## Volume per atom of ZrHf2TiO8 (P-42m) as a function of biaxial strain in the (001) plane

The volume per atom of ZrHf2TiO8 (P-42m) was to be brought to 10.583 Å³, within 0.030 Å³, by choice of the biaxial strain in the (001) plane. The runs used PBEsol in VASP 6.6.1. The set of settings was fixed in advance at -2.4, -1.2, 0, +1.2 and +2.4 %, so runs could be made at these values only.

The first run, at +2.4 %, gave 10.935 Å³. Because stretching a crystal usually gives it more volume and the value so far was too high, the setting 0 % was tried next. It gave 10.594 Å³. With this the target was reached within the tolerance. The search took two runs in total.